To identify a crystal with a formation energy of -0.2023 eV/atom (tolerance 0.0400 eV/atom) among 13 crystals that contain tungsten, candidates were calculated sequentially with MACE-MPA-0 in MACE. Values of mean nearest-neighbour distance for each candidate, from earlier calculations, are listed below.

<table>
<tr><th>candidate</th><th>structure</th><th>mean nearest-neighbour distance (Å)</th></tr>
<tr><td>HfW</td><td>R-3m</td><td>2.98</td></tr>
<tr><td>NbW</td><td>P4/nmm</td><td>2.79</td></tr>
<tr><td>WMoSbAsP2</td><td>Pm</td><td>2.44</td></tr>
<tr><td>HfWS4</td><td>I-4</td><td>2.29</td></tr>
<tr><td>W2MoSi6</td><td>I4/mmm</td><td>2.61</td></tr>
<tr><td>TiTaCo9W</td><td>P4mm</td><td>2.54</td></tr>
<tr><td>RuW3Mo2</td><td>Amm2</td><td>2.69</td></tr>
<tr><td>Hf2W</td><td>Fmmm</td><td>2.79</td></tr>
<tr><td>Ta4Co2WMo</td><td>P4/nmm</td><td>2.72</td></tr>
<tr><td>Ta2Al9W</td><td>Fmmm</td><td>2.64</td></tr>
<tr><td>Ti3CrW2N6</td><td>P-6</td><td>1.99</td></tr>
<tr><td>TaNbWP3</td><td>P3m1</td><td>2.47</td></tr>
<tr><td>Ta5W</td><td>P2/m</td><td>2.83</td></tr>
</table>

Among crystals that contain tungsten, a larger mean nearest-neighbour distance has mostly been found together with a higher formation energy in earlier results. This trend is used to select candidates. For Hf2W, the first candidate, the calculated formation energy is 0.1455 eV/atom. The result exceeds the target. The next candidate has a smaller mean nearest-neighbour distance: TiTaCo9W (2.54 Å), which gives -0.1949 eV/atom. This crystal is the one sought, and the search ends.